# Candidates from crystals of space group Pmc2_1 with a prescribed effective electron mass

This section describes a search among 13 crystals of space group Pmc2_1 for an effective electron mass of 0.34 mₑ (tolerance 0.05 mₑ). Candidates were calculated sequentially with PBE in VASP. For reference, the values of band gap obtained in earlier calculations are summarised below for all candidates.

```json
[
  {"candidate": "Al2PN", "band gap (eV)": 0.56},
  {"candidate": "NbGaO4", "band gap (eV)": 2.59},
  {"candidate": "MgZnSn2O6", "band gap (eV)": 1.48},
  {"candidate": "AgSbO2", "band gap (eV)": 0.64},
  {"candidate": "SrPbS2O8", "band gap (eV)": 4.33},
  {"candidate": "YNbO4", "band gap (eV)": 2.90},
  {"candidate": "ZrGeO4", "band gap (eV)": 2.10},
  {"candidate": "Hf2TeSO10", "band gap (eV)": 1.57},
  {"candidate": "WGeO5", "band gap (eV)": 2.22},
  {"candidate": "Li2TaNbS6", "band gap (eV)": 0.60},
  {"candidate": "MgZnSnO4", "band gap (eV)": 1.57},
  {"candidate": "SrMgC2O6", "band gap (eV)": 4.27},
  {"candidate": "GaAlP2", "band gap (eV)": 1.45}
]
```

The choice of the next candidate draws on earlier results for crystals of space group Pmc2_1, in which a larger band gap was mostly accompanied by a larger effective electron mass.

The first candidate is YNbO4, for which the effective electron mass comes out at 2.96 mₑ. This is too high, so a crystal with a smaller band gap was chosen next: Al2PN, with a band gap of 0.56 eV. It gives 0.24 mₑ. The last two results, connected by a straight line, point to a band gap of around 0.65 eV. Of those remaining, AgSbO2 lies nearest at 0.64 eV and yields 0.34 mₑ. Its value matches the target of 0.34 mₑ within the tolerance, so this is the crystal being looked for.